**Tuning the transverse strain of HfTi2CrN4 (Cmmm) by strain along [010] under uniaxial stress**

Task: find the strain along [010] under uniaxial stress at which HfTi2CrN4 (Cmmm) has a transverse strain of -0.15 % ± 0.02 %, using PBEsol in VASP. The available settings are -1, -0.5, +0.5 and +1 %, and no others.

At -1 %, the first result is 0.17 %.
The current result is too high. Because a crystal that is stretched in one direction usually shrinks across it, the step goes to -0.5 %. It gives 0.09 %.
A linear estimate based on the last two runs gives about +1.00 %. The closest setting available is +1 %, with -0.16 %.
That meets the target -0.15 % within the tolerance. Search complete after three runs.